## Dependence of the density of PtP2 (Pa-3) on biaxial strain in the (001) plane

Aim: to find the biaxial strain in the (001) plane at which the density of PtP2 (Pa-3) reaches 8.68 g/cm³, within 0.03 g/cm³. Method: r2SCAN calculations in VASP 6.6.1. The available settings are limited to -1.5, 0, +1.5 and +3 %, and each run uses one of these.

Run 1, at 0 %, gives 9.11 g/cm³.

The current result is too high. It is known that stretching a crystal usually lowers its density, so the search moves to +1.5 %, where the value is 8.89 g/cm³.

The last two runs, joined by a straight line, place the target at about +2.9 %. At +3 %, the nearest setting available, the result is 8.66 g/cm³.

With this result inside the tolerance, the search is concluded.